## Searching crystals of space group C2/m for a target density

The target is a density of 5.762 g/cm³, with a tolerance of 0.400 g/cm³. We compute candidates from 15 crystals of space group C2/m one after the other, using PBEsol in SIESTA.

For each candidate we already know the mean atomic mass, given below:

```
candidate	mean atomic mass (u)
CdSnO3	55.82
Na2CoPbO4	47.01
In3Cu2	94.31
Bi4PIO4	105.78
TiTaC2	63.21
Bi	208.98
Al6Cu2Rh	43.54
Zr6B5C	51.12
Hf3CN2	95.92
Mn2CrS3	43.01
Cu2Pt	107.39
Nb6C5	56.14
BiP6	56.40
Mo2S3O3	42.01
Nb3AlCo8	64.76
```

The choice follows a trend seen in earlier results for crystals of space group C2/m. Those with a higher mean atomic mass mostly also have a higher density. We begin with Nb3AlCo8 and find 8.995 g/cm³. This is too high, so we take a crystal with a lower mean atomic mass next: Mo2S3O3, whose mean atomic mass is 42.01 u. It gives 3.750 g/cm³. Drawing a straight line through the last two results, we expect the target at a mean atomic mass of about 50.74 u. The nearest candidate left is Zr6B5C (51.12 u), which yields 6.023 g/cm³. The result lies within the tolerance. We take this crystal as the answer and end the search.